We seek the share of S replaced by Te that brings the volume per atom of BeS (zinc blende) to 15.502 Å³. The tolerance is 0.400 Å³. Calculations use PBEsol in ABINIT 10.8.3. Calculations are available only at 0, 16.7, 66.7, 83.3 and 100 %.

At 66.7 %, the result is 19.133 Å³. This exceeds the target. A single run gives no direction. At 0 %, the result is 14.149 Å³. A linear estimate from the last two runs gives about 18 %. We run at 16.7 %, the closest setting, and obtain 15.332 Å³. The target is reached within the tolerance. In total, three runs were made.